## Mean nearest-neighbour distance of TiCl2F2 (Cmmm) as a function of share of Cl replaced by Br

Task: find the share of Cl replaced by Br at which TiCl2F2 (Cmmm) has a mean nearest-neighbour distance of 2.0626 Å, give or take 0.0040 Å. Each run uses r2SCAN+D3(BJ)-ATM in the unnamed plane-wave code. We can only run the calculations at 0, 33.3, 66.7, 83.3 and 100 %.

A first calculation at 83.3 % gives 2.1088 Å.

The value is above the target. To find out which way to move, we add a run at 100 %. This gives 2.1206 Å.

On a straight line through the last two results, the target lies at about 18 %. At 33.3 %, the nearest available setting, we get 2.0747 Å.

Fit a straight line to the last two points. It meets the target at about 16 %. So the next run is at 0 %, the nearest setting, and gives 2.0539 Å.

The target of 2.0626 Å lies between the results for 0 % and 33.3 %. These are neighbouring settings. Neither result is within the tolerance. The closest is 0 %, at 2.0539 Å. A straight line between the two reaches the target at about 14 %.